For TaC (rock salt) I wanted the strain along [001] under uniaxial stress at which the volume per atom reaches 11.11 Å³, within 0.02 Å³. I searched for it with PET-MAD-S 1.6 calculations in UPET. The settings are limited to -1.5, 0, +1.5 and +3 %, so any run has to use one of them.

The search began at +1.5 %, with a result of 11.22 Å³. The value so far is too high. Since stretching a crystal usually gives it more volume, I moved to 0 %, which gave 11.10 Å³. Since this lies within the tolerance, no further runs were needed. The search took two runs in total. Between the runs, an interpolation puts the exact value of 11.11 Å³ at about +0.12 %.